### Finding the biaxial strain in the (001) plane that gives BaAsF (Cmcm) a chosen density

We want the density of BaAsF (Cmcm) to come to 5.46 g/cm³, give or take 0.02 g/cm³, by changing the biaxial strain in the (001) plane. Each run is a calculation with HSE06 in the unnamed plane-wave code. Only the following settings are available for runs: -2, -1, 0, +1 and +2 %.

A first calculation at 0 % yields 5.27 g/cm³. Here stretching a crystal usually lowers its density. With the value so far too low, that places the next run at -1 %, and the result there is 5.36 g/cm³. From a straight line through the last two points we estimate -2.1 %. The closest setting available is -2 %, giving 5.45 g/cm³. Since this is within the tolerance, the search is finished after three runs.